# Selecting from crystals that contain zinc by volume per atom

Which of 15 crystals that contain zinc has a volume per atom of 21.769 Å³, to within 0.800 Å³? Each candidate is calculated in turn with SevenNet-0 in SevenNet 0.13.0.

For each candidate, the mean atomic mass is known in advance:

```
candidate,structure,mean atomic mass (u)
ZnCd3Te3Se,R3m,108.05
ZnAl,Pmma,46.18
Zn4HgS5,R3m,62.24
ZnSnTeSe,R3m,97.67
ZnHgSe2,P3m1,105.98
ZnSnP2,I-42d,61.51
MgSc4ZnO8,F-43m,28.39
Zn2Al5,C2/m,37.95
Zn4Se3S,Pm,66.31
Zn4Se3S,P-43m,66.31
Zn2Al3GaO8,R-3m,29.24
MgZn2CdO4,Ima2,41.43
ZnCdCu2F8,Cccm,38.07
SrZn2As2,P-3m1,73.64
ZnSnBi2,R3m,150.51
```

Candidates are picked using a trend seen in earlier results for crystals that contain zinc, where a higher mean atomic mass mostly goes with a larger volume per atom.

The first calculation, for MgSc4ZnO8, gives a volume per atom of 12.262 Å³.

As the result is too low, the search moves to a higher mean atomic mass, choosing SrZn2As2 (73.64 u). This gives 23.160 Å³.

Since this lies above the target, the next candidate is Zn4Se3S (Pm), with a lower mean atomic mass of 66.31 u. It gives 22.791 Å³.

Drawing a straight line through the two latest results gives a mean atomic mass of about 46.01 u. ZnAl, with 46.18 u, is the nearest of those remaining and gives 16.003 Å³.

On a linear estimate, the target corresponds to a mean atomic mass near 63.28 u. Among the remaining crystals Zn4HgS5 is closest, at 62.24 u, and its result is 21.477 Å³.

That matches the target of 21.769 Å³, and the search stops after five runs.